Out of 11 crystals of space group P3m1, I looked for one with a density of 5.79 g/cm³, within 0.10 g/cm³. Each candidate was calculated in turn using PBEsol in VASP. The mean atomic mass of each candidate is already known and is listed in the table below.

```
candidate	mean atomic mass (u)
ScAgSO	50
TaWSi	131
Ti2NbSiC4	33
ScB2N3	18
MgCdHgS3	72
MnHgS2	80
YAgSe2	89
LaAgTeO	98
InAuTe2	142
CoNiWSi6	52
TiMoSeS	64
```

Among crystals of space group P3m1, previous results show that the density is mostly higher where the mean atomic mass is higher, so the choice was guided by the mean atomic mass. I began with TaWSi, which gives 13.37 g/cm³. As this is too high, a crystal with a lower mean atomic mass was needed, and ScB2N3, at 18 u, gives 3.64 g/cm³. The last two results give a linear estimate of about 43 u for the mean atomic mass. Among those left, ScAgSO comes nearest at 50 u, and its result is 4.78 g/cm³. A linear estimate based on the last two results suggests a mean atomic mass of about 78 u. Of the remaining crystals, MnHgS2 (80 u) lies nearest to this, and its result is 5.73 g/cm³. Since this is within the tolerance, the search ended here with the crystal that was being looked for, having needed four runs.